The aim of this search is a band gap of 2.446 eV within 0.080 eV among 12 crystals that contain magnesium. The band gap of each candidate was calculated individually with HSE06@PBE in GPAW 26.7.0. Before these calculations, I relaxed all structures with PBE. Each candidate's mean atomic mass is known in advance, as shown in the table below.

| candidate | structure | mean atomic mass (u) |
|---|---|---|
| MgZn5O6 | R3 | 37 |
| MgSnO2 | Pm | 44 |
| MgZn3Te4 | P6_3mc | 91 |
| MgZn5Se3S3 | P3m1 | 57 |
| BaLi2MgP2O8 | P-3 | 26 |
| MgNb2O6 | P4_2/mnm | 34 |
| MgZnCdS3 | Cmc2_1 | 50 |
| MgZn2O3 | Ama2 | 34 |
| KMgSb | P4/nmm | 62 |
| Mg2Zn2SiGeO8 | Imm2 | 29 |
| Mg3ZnSe4 | P-43m | 57 |
| MgGeO2 | P2_1/m | 32 |

In earlier results for crystals that contain magnesium, the ones whose mean atomic mass is higher mostly have a band gap that is smaller. This trend, which I apply only within crystals that contain magnesium, guided the choice.

1. For the first candidate, MgSnO2, the calculation gives 2.537 eV.
2. To bring the result down, I turned to MgZn5Se3S3, which has a higher mean atomic mass of 57 u. Its result is 2.441 eV.

That is within the tolerance of the target, and I stopped the search at this crystal.